Matching a target density in KNaGeAs2 (C2) through the share of Ge replaced by Si

Here the goal is a density of 3.228 g/cm³ for KNaGeAs2 (C2), within 0.020 g/cm³, and the setting to vary is share of Ge replaced by Si. All runs use PBE in VASP 6.6.1. Settings other than 0, 25, 50, 75 and 100 % could not be run, so only those values are covered.

The first run, at 25 %, gives 3.139 g/cm³. The result falls short, but one point can't tell which way to move. At 75 %, the second run gives 2.953 g/cm³. The last two results, joined by a straight line, hit the target at roughly 1 %. So next is 0 %, giving 3.229 g/cm³. That matches 3.228 g/cm³ within tolerance, so the search is done.